# Reaching a wanted band gap in TaNbO5 (P2/m): a scan of the biaxial strain in the (100) plane

The question here is which biaxial strain in the (100) plane brings the band gap of TaNbO5 (P2/m) to 2.775 eV within 0.005 eV. It is answered with PBE calculations in CP2K 2026.2. Before these calculations, the structures were relaxed with a different method, PBEsol. At settings other than -1.5, -1, -0.5 and 0 %, no runs could be done.

The search begins at 0 %, and the result there is 2.733 eV. With the first run at the limit of the range and its value too low, only the settings on the far side were left to try. −0.5 % came next and gave 2.773 eV. The difference from the target is within the tolerance, and the search was complete after two runs.